## Which of the crystals of three elements has the volume per atom we want

Which of 12 crystals of three elements has a volume per atom of 14.6 Å³, within 0.7 Å³? To find out, we run r2SCAN calculations in GPAW, one candidate per run. What we have to start with is the mean atomic mass of each one:

```
candidate,mean atomic mass (u)
SrGeS3 (cubic perovskite),51.3
SiSnSe4 (I-4),77.1
Cd3Te2S (P31m),104.1
MnCo2Si (Heusler),50.2
CaGeO3 (R-3c),32.1
CuAgSn (I4mm),96.7
NaAgCl2 (R-3m),50.4
LiMgHg (half-Heusler),77.3
Co3IrSi4 (R3),60.2
TiAlPt (P6_3/mmc),90.0
LaVO3 (R-3c),47.6
TiNbC2 (P2/m),41.2
```

We can lean on earlier results here. For crystals of three elements, a higher mean atomic mass mostly comes with a larger volume per atom.

The search opens with LiMgHg, with a volume per atom of 21.3 Å³.

The value is too high. A crystal with a lower mean atomic mass is taken next, SrGeS3 (51.3 u), and gives 21.9 Å³.

That didn't go as expected. With SrGeS3 we landed further from the target, so clearly the mean atomic mass isn't all that matters. A lower mean atomic mass should bring the value down. So we try CaGeO3, at 32.1 u. The result is 14.4 Å³.

So this is the crystal we were looking for.